Which of 10 crystals of three elements has a density of 3.829 g/cm³, within 0.100 g/cm³? We calculate the density candidate by candidate with r2SCAN+D4 in the unnamed code.

For each candidate we already know the mean atomic mass, given below:

| candidate | structure | mean atomic mass (u) |
|---|---|---|
| ZnCdTe2 | P3m1 | 108.25 |
| Na2SO4 | Fddd | 20.29 |
| InCuCl4 | P2/m | 53.36 |
| LiBiO3 | R-3 | 52.78 |
| Sb4Te3S3 | C2/m | 96.60 |
| LaClO | P4/nmm | 63.45 |
| Ga3AlN4 | C2/m | 36.52 |
| Bi2Te2Se | R-3m | 150.43 |
| SrCa3O4 | Pm-3m | 33.98 |
| Cu8Se3O | F-43m | 63.44 |

For crystals of three elements, earlier results link a higher mean atomic mass with a higher density in most cases. The next choice relies on this. The search opens with Cu8Se3O. Its density is 5.222 g/cm³. To lower the result, we pick SrCa3O4, whose mean atomic mass is lower at 33.98 u. The calculation gives 3.859 g/cm³. That is within the tolerance, so the search has found its crystal.